A search over biaxial strain in the (0001) plane for the wanted band gap of HfSiC2 (P3m1)

Which biaxial strain in the (0001) plane brings the band gap of HfSiC2 (P3m1) to 0.672 eV? We accept anything within 0.007 eV. To find out, we run PBE in GPAW 26.7.0. The catch is that runs exist for -3, -1.5, 0, +1.5 and +3 % and for nothing in between.

The first run is at 0 %. It gives 0.760 eV. The value is above the target. We do not yet know the direction, so the next run is at -1.5 %. That gives 0.733 eV. We moved toward the target but stopped short. The next run is at -3 %, further on. That gives 0.669 eV. That result falls inside the tolerance. The search ends here, with three runs in total. If we interpolate between the runs, we get about -2.93 % for exactly 0.672 eV.